# A crystal with the wanted Young's modulus among crystals of space group P4/mmm that contain oxygen

We looked for a crystal with a Young's modulus of 162.11 GPa, give or take 6.00 GPa, among 10 crystals of space group P4/mmm that contain oxygen. Candidates were calculated one by one with SevenNet-l3i5 in SevenNet. Earlier calculations give the formation energy of each candidate, listed below.

```
candidate   formation energy (eV/atom)
Sr2TiNbO6                        −2.96
CaNb2PbO6                        −2.29
YCd4PO4                          −1.25
SrCaCu2O4                        −1.75
YCd4AsO4                         −1.26
BaSrRu2O6                        −1.72
Sr2CaHf3O9                       −3.33
YCd4SbO4                         −1.23
Nb4TlO5F                         −2.07
YCd4BiO4                         −1.22
```

For crystals of space group P4/mmm that contain oxygen, earlier results point to a rule: a higher formation energy usually means a lower Young's modulus. That guides the choice of candidates.

Starting with SrCaCu2O4, we get 152.81 GPa. That is too low, so next comes a crystal with a lower formation energy: Nb4TlO5F, at −2.07 eV/atom. It gives 154.59 GPa. Since that is too low, we pick CaNb2PbO6, whose formation energy is lower at −2.29 eV/atom. Its result is 159.67 GPa. This crystal is the one we were after, and the search ends.